Volume per atom of HfIrRu2O8 (Pmmm) as a function of biaxial strain in the (100) plane

Calculations with PBE in VASP were run to find the biaxial strain in the (100) plane that brings the volume per atom of HfIrRu2O8 (Pmmm) to 11.751 Å³, within 0.030 Å³. For this search, the permitted settings are 0, +1.5, +3 and +4.5 % and no others.

Starting at 0 %, the calculation yields 11.312 Å³.

Because stretching a crystal usually gives it more volume, a value that is too low calls for a move toward +1.5 %. The run there gives 11.538 Å³.

The last two runs, joined by a straight line, point to about +2.9 %. Taking the nearest setting, +3 %, gives 11.770 Å³.

That is close enough to 11.751 Å³, so the search stops after three runs.

The table below gives every run in the order of execution.

| strain (%) | volume per atom (Å³) |
|---|---|
| 0 | 11.312 |
| 1.5 | 11.538 |
| 3 | 11.770 |